## Finding a crystal with a chosen band gap among crystals of four elements

Which of 12 crystals of four elements has a band gap of 2.5 eV, within 0.2 eV? We calculate the band gap for one candidate at a time. Each run uses LAK in VASP 6.6.1.

The formation energy of each candidate was calculated earlier. The next table gives these values.

| candidate | structure | formation energy (eV/atom) |
|---|---|---|
| Ti2Ta2NbC5 | Imm2 | -0.79 |
| BaCdC2O6 | R-3m | -2.04 |
| Hf2SiGeO8 | C2/m | -3.02 |
| ScGaInN3 | P3m1 | -0.70 |
| SrHf2PbO6 | Pmm2 | -3.35 |
| Al2GaB3N6 | P3m1 | -0.89 |
| ZrNbCN | R3m | -1.13 |
| Li3Al2GaO6 | P31m | -2.53 |
| Y3Sc3FeSb2 | Amm2 | -0.44 |
| Sr2ZrTiO6 | Fm-3m | -3.56 |
| Y6ScInN8 | R-3m | -1.67 |
| AlWCN | P3m1 | -0.30 |

We know something about crystals of four elements from earlier results. When their formation energy rises, their band gap mostly falls. So a candidate with a higher formation energy likely has a smaller band gap.

1. The first calculation is for Al2GaB3N6. It gives 4.5 eV.
2. The result is above the target. The next candidate should have a higher formation energy. We take AlWCN, whose formation energy is -0.30 eV/atom. It gives 0.0 eV.
3. A straight line through the last two results puts the target at a formation energy of about -0.63 eV/atom. Of the remaining candidates, ScGaInN3 comes nearest, with -0.70 eV/atom. It gives 2.3 eV.

The result is close enough to the target. This crystal is the answer.